The aim is the pressure giving Zn4CdTe5 (I-4m2) a density of 6.417 g/cm³, within 0.030 g/cm³, found by bond-order calculations in LAMMPS 22 Jul 2025. Values exist only at 0, 2, 4 and 6 GPa, with no intermediate settings.

At 4 GPa the result is 6.266 g/cm³. The value so far is too low. Since pressure raises the density, the next run uses 6 GPa, which gives 6.429 g/cm³. As this lies within the tolerance, no further runs are needed. The search took two runs. The exact target of 6.417 g/cm³ corresponds, by interpolation, to about 5.85 GPa.